Which of 12 crystals that contain rubidium has an elastic constant C44 of 10.90 GPa, within 0.70 GPa? We calculate the elastic constant C44 for one candidate at a time, using PBEsol in VASP 6.6.1. Below is the volume per atom of each candidate. These numbers are from earlier calculations.

```json
[
  {"candidate": "CsRbMnH6 (F-43m)", "volume per atom (Å³)": 17.95},
  {"candidate": "RbTiPBr2 (P-6m2)", "volume per atom (Å³)": 28.92},
  {"candidate": "RbInSe2 (R-3m)", "volume per atom (Å³)": 28.28},
  {"candidate": "Rb2Zr2O5 (P4/mmm)", "volume per atom (Å³)": 16.46},
  {"candidate": "Rb2Te (antifluorite)", "volume per atom (Å³)": 50.07},
  {"candidate": "Rb4MoS4 (P-43m)", "volume per atom (Å³)": 32.05},
  {"candidate": "RbAlC2O6 (R-3)", "volume per atom (Å³)": 12.15},
  {"candidate": "RbClF2 (R-3m)", "volume per atom (Å³)": 18.96},
  {"candidate": "Rb2PtSi2 (P-3m1)", "volume per atom (Å³)": 39.71},
  {"candidate": "Rb2TiCl6 (Fm-3m)", "volume per atom (Å³)": 26.83},
  {"candidate": "CsRbICl (P4mm)", "volume per atom (Å³)": 46.81},
  {"candidate": "RbMg4As2P (P4/mmm)", "volume per atom (Å³)": 24.92}
]
```

I used a trend from earlier results for crystals that contain rubidium. In these, a larger volume per atom mostly comes with a lower elastic constant C44. First we calculate RbAlC2O6. It gives 19.24 GPa. The result is above the target. The next candidate should have a larger volume per atom. We choose RbClF2, at 18.96 Å³. It gives 11.24 GPa. This is within the tolerance. So this crystal is the one, found after two runs.